We want to find the share of S replaced by Se at which ZrS2 (CdI2 type) has a volume per atom of 23.5 Å³, give or take 0.1 Å³. The runs use r2SCAN+D3(BJ) in the unnamed plane-wave code. The set of settings that can be run is fixed to 0, 25, 50, 75 and 100 %.

At 0 %, the first calculation comes out at 22.7 Å³. With the first run at the end of the range already too low, every remaining candidate lies on one side. The workflow picks 25 % and obtains 23.5 Å³. This is within the tolerance of the target, so the search stops here.